The strain along [001] under uniaxial stress is varied until the calculated volume per atom of NiSi2 (fluorite) comes within 0.01 Å³ of 13.01 Å³. All runs use PBEsol in VASP. The admissible settings for a run are limited to -1.5, 0, +1.5 and +3 %.

The initial run is made at +1.5 % and gives 13.08 Å³.

At this stage the result was too high. It is known that stretching a crystal usually gives it more volume. Accordingly, the search moved to -1.5 %, where the calculated value was 13.01 Å³. This satisfies the tolerance. In total the search comprised two runs.